Among 13 crystals that contain silver, we look for a Debye temperature of 190.98 K. A deviation of up to 10.00 K is accepted. Candidates are calculated one by one with PBEsol, using the unnamed plane-wave code. The table lists the volume per atom for each candidate. These values come from earlier calculations.

| candidate | structure | volume per atom (Å³) |
|---|---|---|
| Al2GaAg3Se6 | C2 | 24.129 |
| AgAu3 | Cu3Au type | 16.873 |
| Al2GaAg3O6 | C2/m | 11.270 |
| InAgAu | half-Heusler | 21.538 |
| CuAgSn2 | P-3m1 | 20.325 |
| In3Ag3TeSe5 | Cm | 22.446 |
| GaInAg2TeSe3 | P1 | 27.089 |
| RbKAlAgF6 | F-43m | 14.942 |
| AgIrWMo | Pmm2 | 15.079 |
| AlAgSiTe3Se | P1 | 28.157 |
| TaNbAg2O6 | R-3 | 11.939 |
| BeAg2SnS4 | I-4 | 20.555 |
| Zn2AlAgS2O2 | Fmm2 | 15.630 |

Among crystals that contain silver, earlier results link volume per atom and Debye temperature: those with a larger volume per atom mostly have a lower Debye temperature. This helps us pick. We calculate BeAg2SnS4 first. It gives 260.20 K. Since the result is too high, we choose a crystal with a larger volume per atom. This is Al2GaAg3Se6, at 24.129 Å³. Its result is 214.02 K. A straight line through the last two results puts the target at a volume per atom of about 25.912 Å³. Of the remaining candidates, GaInAg2TeSe3 comes nearest (27.089 Å³). It gives 185.08 K. This crystal meets the target of 190.98 K. The search ends after three runs.